### The effective hole mass of WSeS (Cm) as a function of strain along [010] under uniaxial stress

Calculations with GFN1-xTB in tblite 0.8.0 serve to establish the strain along [010] under uniaxial stress at which WSeS (Cm) attains an effective hole mass of 0.674 mₑ, within 0.004 mₑ. The available runs are restricted to the settings -1.5, 0, +1.5 and +3 %.

The first run, at 0 %, gives 0.641 mₑ. As the value is too low and its dependence on the setting is not yet known, the next run is placed at +3 %. It gives 0.588 mₑ. From the last two runs, a linear estimate puts the target at approximately -1.9 %. The next run is therefore at -1.5 %, the nearest setting available, and gives 0.676 mₑ. The value is within the tolerance of the target, so the search stops here, after three runs in total.